We want the volume per atom of ZrH (P4_2/mmc) to be 11.86 Å³, give or take 0.05 Å³. The setting we change is the pressure. Each run is an LDA calculation in CP2K. Pick from 0, 3, 6 and 12 GPa. Those are the only settings we can run.

Our first setting is 0 GPa. It gives 12.38 Å³.

The last value was too high. Since pressure lowers the volume per atom, the right move is toward 6 GPa. The result there is 11.86 Å³. This is close enough to the target of 11.86 Å³, and we stop after two runs.